**Density of states near the Fermi level of InCuO2 (P4mm) as a function of pressure, and where it meets the target**

Using PBE in VASP, I looked for the pressure that brings the density of states near the Fermi level of InCuO2 (P4mm) to 0.371 states/eV per atom, to within 0.006 states/eV per atom. I should say that runs are possible at 0, 4, 8, 12 and 16 GPa and at nothing in between.

At 16 GPa, the first calculation gave 0.256 states/eV per atom. The first run was at one end of the available settings, and its result came out too low. That leaves only the settings on one side, so the next run used 12 GPa, which gives 0.262 states/eV per atom. That step went the right way but not far enough, so the next run was at 8 GPa, further on. It gave 0.268 states/eV per atom. That is an improvement, but not yet enough, so the next setting was 4 GPa, further in the same direction. It gave 0.296 states/eV per atom. The direction was right, but the step was too small. The next run, at 0 GPa, gave 0.370 states/eV per atom. That meets the target within the tolerance, so there was no need to go further. In all, the search used five runs.